Calculations with PET-MAD-S 1.6 in UPET 0.3.1 determine which strain along [010] under uniaxial stress brings the transverse strain of TiNbN2 (C2/m) to −0.23 %, within 0.05 %. For this search, runs are limited to -1.5, -0.75, +0.75 and +1.5 %.

The first run, at −1.5 %, gives 0.48 %. With the result too high, the search turns to the side indicated by physics: a crystal that is stretched in one direction usually shrinks across it. Accordingly, −0.75 % is run next and returns 0.24 %. By a linear estimate through the last two points, the target lies at about +0.72 %. The next run uses +0.75 % and yields −0.22 %. The run at +0.75 % gives −0.22 %, which meets the target of −0.23 %. The search is complete after three runs.

For reference, the runs described above are listed below in order of execution.

<table>
<tr><th>strain (%)</th><th>transverse strain (%)</th></tr>
<tr><td>−1.5</td><td>0.48</td></tr>
<tr><td>−0.75</td><td>0.24</td></tr>
<tr><td>0.75</td><td>−0.22</td></tr>
</table>